## Finding the biaxial strain in the (001) plane that gives Rb6AlGaO6 (Cm) its wanted minimum direct gap

For Rb6AlGaO6 (Cm), we search for the biaxial strain in the (001) plane that brings the minimum direct gap to 2.465 eV, within 0.010 eV. Each run uses PBE in VASP. Only the settings -3.6, -2.4, -1.2 and 0 % are available for a run, and the search stays within them.

A first run at -3.6 % returns 2.582 eV. The search starts at the end of the available range, but the value there is too high. As a result, every remaining candidate lies on one side, and -2.4 % comes next. It yields 2.538 eV. Drawing a straight line through the last two results, we expect the target at about -0.4 %. The closest setting we can use is 0 %, which yields 2.440 eV. The runs at -2.4 % and 0 % enclose the target. A run at -1.2 %, in between, yields 2.491 eV. The target of 2.465 eV lies between the results for -1.2 % and 0 %, two neighbouring settings, but neither result falls within the tolerance. The closest is 0 %, with 2.440 eV. A straight line between the two results reaches the target at about -0.6 %.